The target is a band gap of 2.673 eV for ZnO (P4_2/mnm), within 0.006 eV, and the setting to be found is the pressure. All runs use HSE06@PBE in GPAW. Structural relaxation was done in advance with PBEsol, and these calculations start from the relaxed structures. Calculations can be run only at the following settings: 0, 1.5, 3, 4.5 and 6 GPa.

We start at 0 GPa, which gives 2.583 eV.

The starting setting sat at the edge of what is available, and the value it produced is too low. That leaves only settings on one side. Running 1.5 GPa next gives 2.615 eV.

A straight line through the last two runs reaches the target at about 4.2 GPa. The nearest available setting is 4.5 GPa, which gives 2.672 eV.

With this result inside the tolerance, the search for 2.673 eV is complete after three runs.